This memo records a search for the biaxial strain in the (0001) plane at which LiAsF6 (R-3) has a volume per atom of 11.78 Å³, within 0.03 Å³, using PET-MAD-S 1.6 in UPET. The accessible settings are limited to -1.6, -0.8, 0, +0.8 and +1.6 %.

Run 1 at 0 %: 11.51 Å³. Stretching a crystal usually gives it more volume. With the value too low, this points to +0.8 % as the next setting. Result: 11.65 Å³.

From a straight line through the two latest results, the target falls at roughly +1.54 %. The closest available setting is +1.6 %. It yields 11.79 Å³. The result meets the target of 11.78 Å³ within tolerance. The search ends after three runs.